Using PBEsol in VASP 6.6.1, we searched for the biaxial strain in the (010) plane at which the volume per atom of Zr4CuAg (C2/m) came to 19.98 Å³, within 0.02 Å³. Because runs were possible at 0, +0.75, +1.5 and +2.25 % only, the search was restricted to this set of settings.

The search began at 0 %, with a result of 19.68 Å³. At this point the value was too low. From physics, stretching a crystal usually gives it more volume. Following this, +0.75 % was run next and gave 19.83 Å³. From a straight line through the two most recent runs, the target lay at about +1.50 %. The next run was made at +1.5 %, the nearest available setting, and gave 19.99 Å³. Since this lay within the tolerance, no further runs were needed, and three runs had been made in total.